The strain along [0001] under uniaxial stress is sought at which the uniaxial stress of Mg2TiGeO6 (R3) comes to 1.1 GPa, within 0.3 GPa. The uniaxial stress is calculated with rigid-ion Morse in LAMMPS. The admissible settings are -1, -0.5, +0.5 and +1 %, and no others.

Starting at -1 %: -2.6 GPa. The value is too low. Given that more stretching needs more tensile stress, the appropriate next setting is +0.5 %. The run with +0.5 % gives 1.3 GPa. This is close enough to the target, and the search ends here after two runs. Exact value 1.1 GPa: at about +0.423 %, by interpolation between runs.